The task is to determine the biaxial strain in the (001) plane at which the in-plane stress of YHg (CsCl type) reaches 1.53 GPa, within 0.20 GPa. This is addressed by calculations with PBEsol in VASP 6.6.1. Only the following settings can be evaluated: -2, -1, +1 and +2 %.

At -2 %, the initial run gives -1.39 GPa. With the result too low, the next setting is chosen on the side indicated by physics: more stretching needs more tensile stress. The run at +1 % returns 0.83 GPa. Drawing a straight line through the two most recent results gives an estimate of about +1.9 %. At +2 %, the nearest setting available, the value is 1.61 GPa. The search ends at +2 %, where the value is 1.61 GPa, within the tolerance of the target.